Screening crystals with the fcc structure for a given linear thermal expansion coefficient at 300 K

This section asks which of 14 crystals with the fcc structure reaches a linear thermal expansion coefficient at 300 K of 6.7 ×10⁻⁶/K, to within 0.6 ×10⁻⁶/K. Candidates are calculated one by one with PET-OMAD-S in UPET.

Earlier calculations provide the bulk modulus of the candidates. The following table summarises them.

```
candidate  bulk modulus (GPa)
Ru                      326.9
Al                       81.6
Tc                      266.3
Rh                      274.9
Mn                      277.4
Ir                      385.7
Cu                      152.1
Pt                      263.6
Y                        36.6
Fe                      300.3
Ba                        6.7
Ag                      112.6
Sr                       11.6
Re                      367.6
```

Within crystals with the fcc structure, earlier results show a trend. Those whose bulk modulus is higher mostly have a linear thermal expansion coefficient at 300 K that is smaller. This trend guides which candidate is taken next.

The first calculation is for Ag. It yields a linear thermal expansion coefficient at 300 K of 17.0 ×10⁻⁶/K.

Since the result lies above the target, a crystal with a higher bulk modulus is taken next: Re, at 367.6 GPa, which gives 8.2 ×10⁻⁶/K.

The result is above the target. The next candidate, Ir, has a higher bulk modulus of 385.7 GPa and gives 7.0 ×10⁻⁶/K.

This value is within the tolerance. The search thus ends after three runs with this crystal.